A crystal with a volume per atom of 14.81 Å³, within a tolerance of 0.20 Å³, is sought among 11 crystals that contain oxygen. Calculations are performed one crystal at a time, with PBE in Quantum ESPRESSO. The candidates and their previously known mean atomic masses are as follows.

| candidate | structure | mean atomic mass (u) |
|---|---|---|
| Li2V3MnO8 | P6_3mc | 25 |
| ZrHfGeSnO6 | R3m | 56 |
| NbCrO4 | I-4m2 | 35 |
| Mg2HfTiO6 | P4mm | 37 |
| Ba6HfTiO10 | I-42m | 67 |
| LiLaSn2O6 | P4/mmm | 48 |
| Ba2CaTi3O9 | P4/mmm | 40 |
| GaInCd2O5 | P6_3/mmc | 54 |
| GeC2O6 | C222 | 21 |
| ZrGeO4 | P-4m2 | 38 |
| LaY3B4O12 | R32 | 32 |

In earlier results for crystals that contain oxygen, the mean atomic mass and the volume per atom mostly rise together: a higher mean atomic mass goes with a larger volume per atom. This trend is used in selecting the next candidate.

Starting with Ba2CaTi3O9, a value of 12.61 Å³ was obtained. Being below the target, the result points to a higher mean atomic mass. For GaInCd2O5 (mean atomic mass 54 u), the calculation gave 14.03 Å³. Joining the last two results by a straight line, the target corresponds to a mean atomic mass of approximately 62 u. The calculation for Ba6HfTiO10, the nearest remaining candidate at 67 u, gave 18.76 Å³. A straight line through the last two results put the target at a mean atomic mass of about 56 u. Of the remaining candidates, ZrHfGeSnO6 came nearest (56 u) and gave 14.78 Å³. The target of 14.81 Å³ is thereby met within the tolerance, and this crystal is identified as the one sought.